### Screening crystals of space group R-3m by maximum zone-centre phonon frequency without LO shift

Our goal is a maximum zone-centre phonon frequency without LO shift of 731 cm⁻¹, within 20 cm⁻¹, among 10 crystals of space group R-3m. We compute the maximum zone-centre phonon frequency without LO shift of one candidate after another with r2SCAN in the unnamed plane-wave code. Previous calculations supply the mean nearest-neighbour distance for all candidates, which the table shows.

```
candidate,mean nearest-neighbour distance (Å)
KInSe2,2.918
In2AsP,2.775
ZrVC2,2.180
ZrNbC2,2.277
ThP2C,2.000
ZrTaC2,2.267
TaAlC2,2.180
K4CdP2,2.914
AuPt,2.825
Mg3ZnSn2O8,2.002
```

For crystals of space group R-3m, earlier results link a larger mean nearest-neighbour distance to a lower maximum zone-centre phonon frequency without LO shift in most cases. We let this steer the search.

The first candidate is In2AsP. It gives 218 cm⁻¹. The value is too low. Next comes ZrVC2, whose mean nearest-neighbour distance of 2.180 Å is smaller, and it gives 696 cm⁻¹. Since the value lies below the target, we move to a smaller mean nearest-neighbour distance and take Mg3ZnSn2O8, at 2.002 Å. It yields 721 cm⁻¹. This crystal meets the requirement, and we end the search.